For LiNbO3 (R-3), the aim is to locate the thickness of a film with (0001) faces at which the mean nearest-neighbour distance equals 1.9295 Å within 0.0010 Å. The runs below were done with optB88-vdW in CP2K 2026.2. For this question the available runs cover 4.7, 9.5, 14.2 and 18.9 Å only.

Starting at 4.7 Å, the calculation gives 1.9121 Å.
The opening run sat at the end of the available range and fell short of the target. Only one direction is left to try, so 14.2 Å follows, with a result of 1.9354 Å.
The results at 4.7 Å and 14.2 Å enclose the target. The run at 9.5 Å, which lies between them, comes out at 1.9296 Å.
This meets the target of 1.9295 Å within the tolerance, and the search is complete.